The aim is to find the biaxial strain in the (010) plane that brings the in-plane stress of Si3Ge3N8 (C2) to -3.3 GPa within 0.6 GPa, using PET-OMat-S calculations performed in UPET. The available runs are restricted to the settings -2, -1, +1 and +2 %.

The first run, at +2 %, gives 6.4 GPa. It is known that more stretching needs more tensile stress. With the present value too high, the appropriate next setting is -1 %, and it gives -3.1 GPa. With this result the target of -3.3 GPa is met within the tolerance, and the search ends.